Finding the biaxial strain in the (001) plane that gives B2SbAs (P-4m2) the wanted density

Let's find which biaxial strain in the (001) plane brings the density of B2SbAs (P-4m2) to 5.819 g/cm³, within 0.020 g/cm³. The calculations use PBE in Quantum ESPRESSO. The set of possible runs is limited to -2, -1, 0, +1 and +2 %.

So first we try 0 %. That gives 5.651 g/cm³. The current value is too low. It is known that stretching a crystal usually lowers its density. Following that, the next setting is −2 %, with a result of 5.823 g/cm³. That meets the target of 5.819 g/cm³ within the tolerance. The search took two runs in total.